### Adjusting pressure to reach a target entropy at 298 K for PbS (rock salt)

At which pressure does the entropy at 298 K of PbS (rock salt) equal 45.4 J/(K·mol of atoms), within 0.2 J/(K·mol of atoms)? PET-OMAD-S calculations in UPET are used to answer this. Runs are available at 0, 1, 2 and 3 GPa and at no intermediate or further settings.

The first calculation is done at 0 GPa and gives 46.0 J/(K·mol of atoms). The first run used a setting at one end of the available range, and the result was too high. Only settings on one side are therefore left, and 2 GPa was run next. It gave 44.2 J/(K·mol of atoms). A linear estimate based on the last two runs gives 0.7 GPa. This is rounded to the nearest available setting, 1 GPa, which gives 45.0 J/(K·mol of atoms). Since 0 GPa and 1 GPa are neighbours and their results bracket 45.4 J/(K·mol of atoms) without either falling within the tolerance, no setting satisfies the search. The nearest result, 45.0 J/(K·mol of atoms), belongs to 1 GPa. By linear interpolation the target would be reached at about 0.6 GPa.